**Searching crystals that contain arsenic for a target band gap**

The task is to find, among 11 crystals that contain arsenic, a crystal whose band gap is 2.8 eV within 0.1 eV. Each candidate is calculated in turn with PBE0, using VASP. The structures used here come from an earlier relaxation with PBEsol. The mean atomic mass of each candidate is already known and is listed below.

| candidate | mean atomic mass (u) |
|---|---|
| Cs2YAsSe (P-6m2) | 101.7 |
| Al4SbAs2P (Pmm2) | 51.3 |
| AlIn2AsP2 (Cm) | 65.6 |
| Ga6AsP3N2 (P1) | 51.2 |
| Ga5InAs4P2 (Pm) | 68.8 |
| AlInAs2 (F-43m) | 72.9 |
| Al2Ga3As3P2 (Cm) | 55.0 |
| In6SbAs2P3 (P3m1) | 87.8 |
| Al4As3P (Pc) | 45.5 |
| AlGaIn3As5 (Cm) | 81.6 |
| B2SbAs (P-4m2) | 54.6 |

Among crystals that contain arsenic, a higher mean atomic mass mostly goes with a smaller band gap, as earlier results show. The search uses this to pick candidates. Starting with AlGaIn3As5, the band gap comes out as 1.6 eV. Too low, so we move to a lower mean atomic mass. For B2SbAs, with 54.6 u, the result is 2.1 eV. The result is too low. With a lower mean atomic mass of 45.5 u, Al4As3P is next and gives 2.8 eV. The match is within the tolerance, so the search over crystals is complete.